Screening crystals that contain arsenic for a target shear modulus

Which of 11 crystals that contain arsenic has a shear modulus of 46 GPa, within 1 GPa? To find out, the shear modulus is calculated with PBE+D3(BJ) in VASP 6.6.1, one candidate at a time. For every candidate, the mean nearest-neighbour distance is known from previous calculations, as the following table shows.

```
candidate	mean nearest-neighbour distance (Å)
IrAsI (P3m1)	2.5561
Al2SbAs (P3m1)	2.5159
AlBAsN (P-6m2)	1.8782
ZnCdAsI (P3m1)	2.5978
AsI3 (P-31m)	2.8656
Al4As3P (Cm)	2.4086
InBAsN (P-6m2)	2.0134
PtAsBr (P3m1)	2.5564
MgZnAsI (P3m1)	2.5570
SbAsI3Cl3 (P3)	2.5936
GaBAsN (P-6m2)	1.9005
```

The choice is guided by a trend seen in earlier results for crystals that contain arsenic: those with a larger mean nearest-neighbour distance mostly have a lower shear modulus.

For ZnCdAsI, the first crystal tried, the result is 12 GPa.

Being too low, the result points towards a smaller mean nearest-neighbour distance, so AlBAsN is tried next. Its mean nearest-neighbour distance is 1.8782 Å, and it yields 46 GPa.

This time the result is 46 GPa, so AlBAsN meets the target after two runs.